Our target is a volume per atom of 11.66 Å³ for HfO2 (P2_1/c), within 0.02 Å³, and the setting to vary is the strain along [100] under uniaxial stress. Each run is a PBE calculation in VASP. Only certain settings are open to the calculations here, namely -3, -1.5, 0, +1.5 and +3 %.

The first run, at +1.5 %, gives 11.75 Å³. So far the value is too high. Since stretching a crystal usually gives it more volume, the next setting to try is 0 %, which gives 11.67 Å³. The result is within the tolerance, so the search finishes after two runs.